Our target is a density of 7.253 g/cm³ for TiTaO4 (P-42_1m), within 0.008 g/cm³. We vary the biaxial strain in the (001) plane and calculate each setting with r2SCAN in VASP. We restrict the search to -2.25, -1.5, -0.75 and 0 %, since the setup allows runs at these settings only.

At 0 %, the first calculation yields 7.139 g/cm³. The last run leaves the value too low. It is known that stretching a crystal usually lowers its density. Accordingly, the next run takes -0.75 %, giving 7.195 g/cm³. A linear estimate from the last two runs puts the target near -1.53 %. We run the nearest available setting, -1.5 %, and get 7.250 g/cm³. The value is close enough to 7.253 g/cm³, so no further runs follow.